The question here is which of 13 crystals that contain iron has a density of 6.983 g/cm³, to within 0.200 g/cm³. We calculate the density for one candidate at a time with PET-OMat-S in UPET.

The mean atomic mass of all candidates is already available, as shown in the following table.

```
candidate    structure  mean atomic mass (u)
Fe3Ag       Cu3Au type                    69
FeCoSi2           P2_1                    43
Fe11Ni           P-6m2                    56
Fe3Co2Pt        P4/mmm                    80
Ba2NbFeO6       P4/mmm                    52
Sr2FeOsO6        Fm-3m                    52
Fe2Co7Pd          P3m1                    63
Fe6Co4NiPt        C2/m                    69
ScCrFeCoO6          R3                    31
LiFeF4            Cmmm                    23
ZrFePdSi2        I-4m2                    62
GaIn2FeS6        P-6m2                    55
Fe4As            P-43m                    60
```

For crystals that contain iron, previous results suggest that the density is usually higher when the mean atomic mass is higher. This steers the search. We start with Fe4As, which gives 6.372 g/cm³. The value falls short of the target, which points to a higher mean atomic mass. The next candidate is Fe2Co7Pd, with 63 u, giving 9.069 g/cm³. Too high, then, so we look for a lower mean atomic mass and pick ZrFePdSi2 (62 u). The result is 6.935 g/cm³. The target is reached with ZrFePdSi2, at 6.935 g/cm³. The search took three runs.